The task is to find the strain along [001] under uniaxial stress at which Sn (diamond) has a volume per atom of 35.51 Å³, to within 0.01 Å³. Each run uses r2SCAN in VASP. Runs can only be done at -0.8, 0, +0.8 and +1.6 %. Nothing in between is available.

The first run, at 0 %, gives 35.42 Å³. So far the result is too low. It is known that stretching a crystal usually gives it more volume. This points to +0.8 % as the next setting, and it gives 35.52 Å³.

This meets the tolerance, which ends the search after two runs. For exactly 35.51 Å³, interpolation between the runs suggests about +0.720 %.